**Determination of the pressure that yields a prescribed mean nearest-neighbour distance in CdSiSbN (P3m1)**

Calculations with PBE+D3(BJ) in Quantum ESPRESSO 7.5 are used to find the pressure for which CdSiSbN (P3m1) attains a mean nearest-neighbour distance of 2.067 Å, to within 0.001 Å. The settings considered here are restricted to 0, 0.5, 1 and 1.5 GPa.

The search is begun at 0 GPa, where 2.074 Å is found.

It is known that pressure usually brings the atoms closer together. With the current value too high, the calculation was therefore repeated at 1 GPa, which yielded 2.067 Å.

The result is therefore sufficiently close to the target of 2.067 Å, and no further runs were needed.